The strain along [010] under uniaxial stress giving MgZn7O8 (Pm) a uniaxial stress of -1.947 GPa (within 0.200 GPa) is sought. Each run uses PBE in the unnamed plane-wave code. Runs are available only at -1.6, -0.8, +0.8 and +1.6 %.

First run at -0.8 % gives -0.964 GPa. -1.6 % was chosen next because more stretching needs more tensile stress and the value so far is too high. It gives -1.941 GPa. This is within the tolerance around the target of -1.947 GPa, so the search ends here after two runs.